A search through crystals that contain germanium for a wanted value of band gap

Problem: among 13 crystals that contain germanium, find one with a band gap within 0.060 eV of 1.519 eV. Method: PBE0, in VASP, calculating one candidate after another. These calculations start from structures that had already been relaxed with rVV10. For each candidate, the mean atomic mass is known in advance. It is listed here.

```
candidate    structure  mean atomic mass (u)
GeSnBi4S8         C2/m                  91.7
Sc2Ge2Se5        P-3m1                  70.0
Ge2Sn2Te3S3       P2_1                  86.2
GeS               Pnma                  52.3
Ge4Sn4Te9S3         P1                 100.5
ScGe2SbTe5        P3m1                 105.6
In3GeSbSe7        P3m1                  91.0
GeSnTe3         P2_1/c                 114.8
Sc2Ge2Te5        P-3m1                  97.0
ScGe2SbS5         P3m1                  52.5
GeSnC2           P-6m2                  53.8
MgGe2SnO4         Amm2                  44.0
GeSnS3          P2_1/c                  57.5
```

Since earlier results for crystals that contain germanium show the band gap mostly falling as the mean atomic mass rises, we choose candidates with this in mind.

A calculation for ScGe2SbS5 comes first and yields 1.801 eV. The result is above the target. The next candidate should have a higher mean atomic mass, so we take Sc2Ge2Se5 (70.0 u) and obtain 1.919 eV. The result for Sc2Ge2Se5 moved away from the target, against the rule of thumb. So the mean atomic mass is not all that counts, and we continue. Since the value is too high, we look for a higher mean atomic mass. In3GeSbSe7, at 91.0 u, gives 1.158 eV. A straight line through the last two results puts the target at a mean atomic mass of about 81.0 u. Of the remaining crystals, Ge2Sn2Te3S3 comes nearest (86.2 u), and it gives 1.523 eV. Since this crystal meets the target, the search is finished after four runs.